Finding a crystal with a target minimum direct gap among crystals that contain sulfur

We have 13 crystals that contain sulfur and want one with a minimum direct gap of 0.479 eV, give or take 0.100 eV. Each candidate gets its own PBE0 calculation in VASP. We take the structures as relaxed with PBE and do not relax them again. Below, each candidate appears with its known mean atomic mass.

```
candidate,structure,mean atomic mass (u)
Zn4HgS5,R3m,62
In2S3,R-3c,65
HgPb4S5,I-4m2,119
BaLa3Sb3S,P-6m2,119
Sc2S3,C2/m,37
Zn5SnS6,P3m1,53
Zn4HgS5,I-4m2,62
Cd7Te4Se2S,Cm,106
Zn6Se5S,Cm,68
TiSO5,Pnma,23
SnSO5,Pnma,33
Hg6Se5S,Cm,136
Li2MgSiS4,Pmn2_1,24
```

Among crystals that contain sulfur, a higher mean atomic mass mostly goes with a smaller minimum direct gap, according to earlier results. The search uses this to pick its next candidate.

In2S3 goes first, with a minimum direct gap of 2.072 eV. Since the value lies above the target, we choose HgPb4S5 for its higher mean atomic mass, 119 u. Its result is 2.255 eV. The value for HgPb4S5 moves the wrong way. Other factors besides the mean atomic mass are at work, so we keep searching. To bring the value down, we try Hg6Se5S, with a mean atomic mass of 136 u, which is higher. It returns 0.415 eV. This crystal fits the target, and the search finishes after three runs.